What biaxial strain in the (001) plane gives ZrTiPb2O6 (I4/m) the density we want?

We want the biaxial strain in the (001) plane at which ZrTiPb2O6 (I4/m) has a density of 8.375 g/cm³, to within 0.020 g/cm³, and we find it with LDA calculations in VASP. Results can be obtained for -1.5, 0, +1.5 and +3 % and nothing in between.

To begin with, a run at 0 % gives 8.545 g/cm³. The value so far is too high. Since stretching a crystal usually lowers its density, the next setting to try is +3 %, which gives 8.221 g/cm³. The last two runs, joined by a straight line, reach the target at roughly +1.6 %. So the next run is at +1.5 %, the nearest setting available, giving 8.385 g/cm³. That is within the tolerance, so the search ends here after three runs.

All of the runs mentioned so far are collected below, in the order they were done.

| strain (%) | density (g/cm³) |
|---|---|
| 0 | 8.545 |
| 3 | 8.221 |
| 1.5 | 8.385 |